The aim was to find, among 11 crystals that contain titanium, a crystal whose maximum zone-centre phonon frequency without LO shift equals 555 cm⁻¹ to within 20 cm⁻¹. Each candidate was calculated in turn using PET-MAD-S 1.6 in UPET 0.3.1.

Values of mean nearest-neighbour distance for each candidate, taken from earlier calculations, are listed below.

```
candidate	structure	mean nearest-neighbour distance (Å)
HfTi2MoN4	P3m1	2.1374
TiW2Si5Ge	I4mm	2.6150
TiSi	rock salt	2.5283
Zr3TiN2	Amm2	2.1828
Cs2TiAg2Te4	P4_2/mcm	2.9603
Ti4Cu3Ag	Amm2	2.6118
TiWO4	Pmma	1.9293
ZrTi2TaSi8	Amm2	2.5056
ScTiCN	R3m	2.1797
ZrTi4N5	I4/mmm	2.0982
Zr2TiNbN4	Cmmm	2.2103
```

For crystals that contain titanium, previous calculations indicate that those with a larger mean nearest-neighbour distance mostly have a lower maximum zone-centre phonon frequency without LO shift, and the next candidate was chosen on this basis.

The initial candidate was HfTi2MoN4, whose maximum zone-centre phonon frequency without LO shift came out at 685 cm⁻¹. To lower the value, a candidate with a larger mean nearest-neighbour distance was selected. TiSi, with 2.5283 Å, gave 422 cm⁻¹. Linear estimation from the two most recent results points to a mean nearest-neighbour distance of about 2.3306 Å. Among the remaining crystals, Zr2TiNbN4, with 2.2103 Å, is closest and gave 556 cm⁻¹. This crystal thus satisfies the target of 555 cm⁻¹ and concludes the search.